Task: set the biaxial strain in the (001) plane so that the volume per atom of AlGa2As3 (Imm2) is 23.022 Å³, within 0.030 Å³. Method: PBEsol. Program: GPAW. The available settings are -0.8, 0, +0.8 and +1.6 %. No other setting can be run.

First run at +1.6 %. Result: 23.380 Å³.

Result so far: too high. From physics, stretching a crystal usually gives it more volume. The search therefore continues with 0 %, which gives 23.010 Å³.

This is within the tolerance. The search ends.